Among 9 crystals that contain niobium, one is wanted with a maximum zone-centre phonon frequency without LO shift of 354 cm⁻¹, give or take 20 cm⁻¹. The maximum zone-centre phonon frequency without LO shift comes from PET-MAD-S 1.6 calculations in UPET, run for one candidate at a time.

Below is the mean atomic mass of each candidate, known beforehand.

| candidate | structure | mean atomic mass (u) |
|---|---|---|
| NbRuGe | P-6m2 | 89 |
| Ta2Nb2WC5 | R-3m | 79 |
| HfTi2NbSi4 | Pmm2 | 60 |
| Ba4ScNbSe8 | C2/m | 94 |
| TaNbB2 | P4/mmm | 74 |
| Ta2Nb2CN3 | Cmmm | 75 |
| Ti2NbWO8 | Imm2 | 42 |
| NbSi2Ge2C | P3m1 | 51 |
| TaNb2AlW4 | P4/mmm | 141 |

Earlier results for crystals that contain niobium show that those with a higher mean atomic mass mostly have a lower maximum zone-centre phonon frequency without LO shift, which helps guide the choice.

The search starts with Ti2NbWO8, which gives 714 cm⁻¹.

To bring the value down, a crystal with a higher mean atomic mass is needed. NbRuGe, with a mean atomic mass of 89 u, gives 243 cm⁻¹.

A straight line through the last two results puts the target at a mean atomic mass of about 78 u. Of the candidates left, Ta2Nb2WC5 comes nearest, at 79 u, and gives 627 cm⁻¹.

After three runs, the search ends without a match. The results so far and the rule that guided the search point to a mean atomic mass between 79 u and 89 u, but none of the untried candidates falls in that range. The closest result was that of NbRuGe, at 243 cm⁻¹.